Search among crystals that contain sulfur for a specified minimum direct gap

Target: a minimum direct gap of 4.2 eV, within 0.1 eV, among 9 crystals that contain sulfur. Each candidate is calculated in turn with optB86b-vdW in VASP.

Below are the candidates with their mean nearest-neighbour distance, obtained in earlier calculations.

\begin{tabular}{lrr}
\hline
candidate & structure & mean nearest-neighbour distance (Å) \\
\hline
GaInS2 & P-6m2 & 2.4476 \\
NaCSN & R3m & 1.6352 \\
HfPtS4 & P2/m & 2.4514 \\
Al2CS & R3m & 2.0393 \\
ZnS & P6\_222 & 2.3786 \\
BeS & zinc blende & 2.1080 \\
Mo2Se3S & P3m1 & 2.4959 \\
Sb2S3 & P-3m1 & 2.7204 \\
WMoTe2S2 & P3m1 & 2.5295 \\
\hline
\end{tabular}

Guided by earlier results for crystals that contain sulfur, where a larger mean nearest-neighbour distance mostly came with a smaller minimum direct gap, the search picks candidates accordingly.

1. The first candidate is Mo2Se3S, and its minimum direct gap comes out as 1.2 eV.
2. Next, Al2CS, picked for its smaller mean nearest-neighbour distance of 2.0393 Å because the last value was too low. It returns 1.8 eV.
3. With the result too low, the search moves to NaCSN, whose mean nearest-neighbour distance is 1.6352 Å, a smaller value. It yields 4.2 eV.

That matches the target of 4.2 eV, and the search ends after three runs.